Matching a wanted transverse speed of sound within crystals of three elements

Here the goal is a transverse speed of sound of 3.644 km/s, to within 0.100 km/s, among 12 crystals of three elements. I did the calculations one by one with PBE in VASP.

The table below gives the known mean atomic mass of each candidate.

| candidate | structure | mean atomic mass (u) |
|---|---|---|
| FePCl | Pmn2_1 | 40.76 |
| ZrAlCu2 | Heusler | 61.32 |
| MgCu2N2 | P-3m1 | 35.88 |
| YInN2 | I4_1/amd | 57.94 |
| Ge2SnPb | P-4m2 | 117.79 |
| MgTiB4 | Immm | 19.24 |
| AlInP2 | P3m1 | 50.94 |
| GePbSe2 | P4/mmm | 109.44 |
| CuAgCl2 | P4/mmm | 60.58 |
| YPO4 | I4_1/amd | 30.65 |
| ScGaN2 | R-3m | 35.67 |
| CaTiO3 | cubic perovskite | 27.19 |

Among crystals of three elements, a higher mean atomic mass has mostly gone with a lower transverse speed of sound in earlier results. I relied on that when picking candidates. First I calculated GePbSe2 and got 2.166 km/s. The value is too low, so ZrAlCu2 is tried next for its lower mean atomic mass of 61.32 u. It gives 2.645 km/s. That is too low. The next candidate has a lower mean atomic mass. It is FePCl, at 40.76 u, and it gives 3.618 km/s. This crystal is the one I was searching for.